Finding a target minimum direct gap among crystals that contain indium

This section describes a search among 13 crystals that contain indium for a minimum direct gap of 4.223 eV, allowing 0.100 eV. Candidates are calculated one at a time with HSE06 in the unnamed code. Before these calculations, the structures were relaxed with a different method, PBE. Before the search begins, the mean atomic mass is known for all candidates. The values are listed below.

\begin{tabular}{lrr}
\hline
candidate & structure & mean atomic mass (u) \\
\hline
GaIn3N4 & P-43m & 59 \\
MnIn2O4 & spinel & 50 \\
Sc3In2N5 & I4/mmm & 43 \\
GaIn3As2P2 & R3m & 78 \\
InCuO2 & Pna2\_1 & 53 \\
YIn3N4 & Cmmm & 61 \\
InB3O6 & C2 & 24 \\
AlInCu2O4 & P-3m1 & 42 \\
AlInP2 & R3m & 51 \\
AlIn2As2P & Imm2 & 73 \\
InCuO2 & P6\_3/mmc & 53 \\
MgAlInO4 & R3m & 33 \\
AgInTe2 & I-42d & 119 \\
\hline
\end{tabular}

Among crystals that contain indium, a higher mean atomic mass mostly goes with a smaller minimum direct gap, as earlier results show. This tells us which candidates to try first.

1. Our first calculation is for GaIn3N4, and the result is 0.800 eV.
2. To raise the value, the next candidate is InB3O6, with a lower mean atomic mass, namely 24 u. Its result is 5.246 eV.
3. The linear estimate from the last two results is a mean atomic mass of about 32 u. Among the remaining crystals, MgAlInO4, with 33 u, is nearest, and its value is 4.257 eV.

This value lies within the tolerance of the target, so this crystal is the one we were looking for.